At what pressure does the change in volume per atom of SrSnBr4 (P4/nmm) reach −10.003 %, within 0.400 %? This is determined by calculations with rVV10 in the unnamed code. Only the settings 1, 2, 3 and 4 GPa are available for runs.

Starting at 1 GPa, the result is −4.106 %. Since the first run was made at an extreme setting and returned a value that was too high, the search can continue in one direction only. The next run used 2 GPa and gave −7.349 %. A straight line through the last two runs reaches the target at about 2.8 GPa. The nearest setting available is 3 GPa, which gives −10.041 %. The target is −10.003 %, and this result falls within the tolerance. The search ends after three runs.